Task: find the biaxial strain in the (001) plane that gives TiO2 (P4_2/mnm) a maximum zone-centre phonon frequency without LO shift of 803.7 cm⁻¹, within 3.0 cm⁻¹. The answer comes from PET-OMat-S calculations done in UPET. The search is limited to the settings -3, -2, -1 and 0 %, since runs are possible there and nowhere else.

The first setting is 0 %, and it gives 769.0 cm⁻¹. An end setting was tried first, and the value it gave lies below the target. The remaining candidates are therefore all on one side. −1 % is next and yields 786.7 cm⁻¹.

Drawing a straight line through the last two results puts the target near −2.0 %. The next run is at −2 %, the nearest setting available, and gives 804.6 cm⁻¹. That meets the target within the tolerance, so the search finishes with three runs.